For NiPd (R-3m), the question was which biaxial strain in the (0001) plane would bring the in-plane stress to 6.435 GPa, within 0.800 GPa. Runs with PBEsol in GPAW 26.7.0 were made to settle it. Calculations were limited to the settings -2, -1, +1 and +2 %.

The search started with a run at -1 %, which gave -4.123 GPa. The result so far was too low. Since more stretching needs more tensile stress, the next run used +2 %, which gave 6.883 GPa. With the result inside the tolerance around the target of 6.435 GPa, the search finished after two runs. Interpolating between the runs, exactly 6.435 GPa would have been reached at about +1.88 %.